Calculations with PBE in SIESTA 5.4.2 are used to find a suitable biaxial strain in the (001) plane for Ba3ZrHf2O9 (P4/mmm). The target is a minimum direct gap of 3.46 eV. The tolerance is 0.01 eV. Structure relaxation was done in a separate step with PBEsol. Only the settings -0.5, 0, +0.5 and +1 % are available for runs.

The first run is at 0 %. It gives 3.50 eV. The result lies above the target. The direction of change is not yet known. The next run, at +1 %, gives 3.42 eV.

A linear estimate from the last two runs puts the target near +0.50 %. The closest setting that can be used is +0.5 %. It gives 3.46 eV. This value lies within the tolerance. The search is complete after three runs.